For InAlN2 (P3m1) we seek the strain along [0001] under uniaxial stress that brings its band gap to 1.85 eV, allowing a tolerance of 0.02 eV. The calculations are run with HSE06 in the unnamed code. The crystal structures had been relaxed beforehand with PBEsol. It should be borne in mind that the computations are limited to -3, -1.5, 0, +1.5 and +3 %.

At +1.5 % the calculation gives 1.61 eV.

Since the result is too low and its trend is not yet known, a second calculation is carried out at +3 %, giving 1.47 eV.

A linear estimate from the last two runs puts the target at roughly -1.1 %. The nearest setting we can use is -1.5 %, and there the result is 1.84 eV.

The value is now close enough to 1.85 eV, and no further runs are needed.

Below, the runs just described are set out in the order in which they were carried out.

| strain (%) | band gap (eV) |
|---|---|
| 1.5 | 1.61 |
| 3 | 1.47 |
| -1.5 | 1.84 |